Which of 13 crystals of space group Cm has a minimum direct gap of 0.295 eV, within 0.050 eV? To find out, we calculate the minimum direct gap with r2SCAN+D3(BJ) in GPAW 26.7.0 for one candidate after another. Earlier calculations provide the formation energy for all candidates. They are collected here.

```
candidate   formation energy (eV/atom)
Bi3SbTe6                       −0.2287
In4TeSeS2                      −0.6443
Sn3Se5S                        −0.4671
WMoTe4                         −0.2163
WMo2Se6                        −0.7170
W2TeSe2S                       −0.5680
Sb4Te5Se                       −0.1441
ZrSn3S8                        −0.8940
Mo2TeSe2S                      −0.6962
Mo2TeS3                        −0.8721
BiSb3Te5Se                     −0.1828
W2SnSe2S4                      −0.5429
ScB7N8                         −1.1997
```

Among crystals of space group Cm, a higher formation energy has mostly gone with a smaller minimum direct gap in earlier results. We use this to pick the next candidate. For the first candidate, Bi3SbTe6, the minimum direct gap comes out as 0.562 eV. The result lies above the target, so the search moves to a higher formation energy. Sb4Te5Se, at −0.1441 eV/atom, gives 0.261 eV. So this is the crystal that was looked for, and no further candidates need to be checked.